Calculations with HSE06 in VASP 6.6.1 were used to determine the biaxial strain in the (11-20) plane at which Mg5HgSe2S4 (P3m1) attains a mean nearest-neighbour distance of 2.4498 Å, within 0.0010 Å. Within this study, runs can be made at -4.5, -3, -1.5 and 0 % and at no other setting.

Starting from 0 %, we obtain 2.4772 Å.

At this stage the result was too high. It is known that stretching a crystal usually moves its atoms apart, so -1.5 % was chosen next, giving 2.4637 Å.

Linear estimation from the last two results places the target near -3.0 %, so we ran -3 %, which yields 2.4537 Å.

That step was correct in direction but too short. At -4.5 %, further on, the result is 2.4470 Å.

Between the adjacent settings -4.5 % and -3 % the result passes through the target of 2.4498 Å, yet neither falls within the tolerance. -4.5 % gives the nearest value, 2.4470 Å. Interpolating linearly, the target would be met at about -3.9 %.